The aim here is to find the biaxial strain in the (001) plane at which Ag3SnP7 (P2_1/m) attains a mean nearest-neighbour distance of 2.3197 Å, to within 0.0008 Å. The mean nearest-neighbour distance is computed with PBEsol in VASP. It should be kept in mind that the calculations were restricted to 0, +1, +2 and +3 %.

We begin at 0 %, where the calculation yields 2.3030 Å. The current value is too low, and the physics offers a clear guide here: stretching a crystal usually moves its atoms apart. Following this, the search turns to +2 %, where the value is 2.3148 Å.

Fitting a straight line to the last two results gives an estimate of about +2.8 %. The nearest available choice is +3 %, where the calculation returns 2.3194 Å. That result is close enough to the target, so no further runs are needed. In total the search took three runs.